Adjusting pressure to set the lattice parameter a of Zr2Hf3N5 (R-3m)

The question was at which pressure the lattice parameter a of Zr2Hf3N5 (R-3m) reached 3.177 Å, within 0.002 Å. It was answered with PBEsol calculations in VASP. Runs were available for 0, 4, 8 and 12 GPa, and only for these.

The run at 12 GPa came first and yielded 3.150 Å. The value so far was too low. Because pressure usually shortens the lattice parameters, the next run used 8 GPa, which gave 3.163 Å. Taking a straight line through the previous two runs, the target lay at about 3.7 GPa. 4 GPa was the nearest setting available and gave 3.177 Å. The search ended here, since the result was within the tolerance.